For CaGa4O7 (C2/c), the aim is an in-plane stress of 1.79 GPa, within 0.30 GPa, and the biaxial strain in the (001) plane needed for it is sought through calculations with PBE in the unnamed code. Runs could be performed at -2, -1, +1 and +2 % and at no other settings.

At -1 %, the first run yields -1.81 GPa. The value so far was too low. Since more stretching needs more tensile stress, the next run moved to +1 %, which gave 1.67 GPa. That result is within the tolerance, and no further runs were needed.